We look for the pressure at which Ta2CrN3 (P-62m) has a change in volume per atom of −1.0 %. A result within 0.1 % of this counts as a match. All runs use PET-OMat-S in UPET. Only the following settings are open to us for calculations: 3, 6, 9 and 12 GPa. Any answer must come from one of these.

As a starting point we choose 9 GPa, and the calculation gives −2.9 %. The value is below the target. With only one result, we do not yet know which direction raises it, so we try 6 GPa next and get −2.0 %.

A linear estimate from the last two runs puts the target at about 2.7 GPa. The nearest setting we can use is 3 GPa, which gives −1.0 %. That result lies within the tolerance, and we can stop here. The search took three runs.